### A screen of crystals that contain tantalum for a chosen density of states near the Fermi level

Among 11 crystals that contain tantalum, the workflow searches for one with a density of states near the Fermi level of 0.334 states/eV per atom within 0.020 states/eV per atom. The density of states near the Fermi level is obtained from LDA calculations in Quantum ESPRESSO 7.5, one candidate at a time. Earlier calculations provide the volume per atom for every candidate, as shown in the following table.

```
candidate  structure  volume per atom (Å³)
TiTa2CN2        Amm2                11.053
TaPd          P4/mmm                15.394
TaMo2           Fmmm                15.662
TaAlNi2      Heusler                12.619
TaAlCoIr        P4mm                13.202
TaNi          P4/nmm                13.699
TaNi3         I4/mmm                11.566
Ca2TaSnO6     P4/mmm                12.570
Ta2MoCN2        Amm2                10.978
TaSiC2        P6_3mc                11.939
TaNbVN3         P3m1                 9.755
```

For crystals that contain tantalum, earlier results indicate that the density of states near the Fermi level is mostly higher where the volume per atom is larger. The search uses this to decide which candidate to try.

Starting with TaNbVN3, the calculated density of states near the Fermi level is 0.124 states/eV per atom. Because the value is too low, the search turns to TaSiC2, which has a larger volume per atom (11.939 Å³). The calculation gives 0.343 states/eV per atom. This crystal is the one that was looked for, so the search ends here.